Which of 11 crystals that contain hafnium has a band gap of 2.6 eV, within 0.2 eV? To find out, we calculate the band gap with TM in VASP 6.6.1, one candidate at a time.

Previous calculations provide a starting point: the mean nearest-neighbour distance of each candidate, shown here.

```
candidate  structure  mean nearest-neighbour distance (Å)
ZrHfO4        I4_1/a                               2.0609
HfO2          rutile                               2.0809
HfS          WC type                               2.5892
HfInN2        P4/mmm                               2.2954
Hf3SiO8         Immm                               1.9110
ZrHf3O8         Amm2                               2.0624
Hf5Se4          I4/m                               2.7395
HfTaIr6        Fm-3m                               2.7614
MgHfN2          R-3m                               2.2127
Ba2HfTiO6       P4mm                               2.1515
HfO2        P4_2/nmc                               2.0584
```

Previous results give us a rule of thumb for crystals that contain hafnium. When their mean nearest-neighbour distance is larger, their band gap is mostly smaller, and this guides the choice.

HfO2 (P4_2/nmc) goes first, and its band gap comes out at 4.6 eV. The result is above the target, so we turn to a crystal with a larger mean nearest-neighbour distance, namely MgHfN2 (2.2127 Å), which gives 1.2 eV. The last two results, joined by a straight line, reach the target at a mean nearest-neighbour distance of about 2.1492 Å. Among the remaining crystals, Ba2HfTiO6 is nearest with 2.1515 Å, giving 2.5 eV. That matches the target of 2.6 eV, so this crystal is the one the search was after.